**Target volume per atom for WS2 (P6_3/mmc): a search over strain along [11-20] under uniaxial stress**

At which strain along [11-20] under uniaxial stress does the volume per atom of WS2 (P6_3/mmc) reach 16.73 Å³, within 0.02 Å³? I answer this with PET-OMAD-S+D3(BJ) calculations in UPET 0.3.1. Runs are available at -1, 0, +1 and +2 % and at no other settings.

Run one, at 0 %: 16.53 Å³.

Result so far: too low. It is known that stretching a crystal usually gives it more volume, which points to +2 %. That run gives 16.73 Å³.

That is within the tolerance, so the search ends here.